The band gap of SiGeSn2O8 (Cmmm) was to be brought to 1.991 eV, within 0.020 eV, by choosing the pressure. Each run used revPBE in Quantum ESPRESSO. Before these calculations, the structures were relaxed with PBEsol. Runs were possible only at 0, 2, 4 and 8 GPa.

A first calculation at 0 GPa returned 1.591 eV. Since the opening run sat at the edge of the available settings and came out too low, only one direction was left to search. 4 GPa followed and returned 1.793 eV. A straight line through the last two runs reached the target at about 7.9 GPa. The nearest available setting, 8 GPa, gave 1.985 eV. This was close enough to 1.991 eV to end the search. In total it took three runs.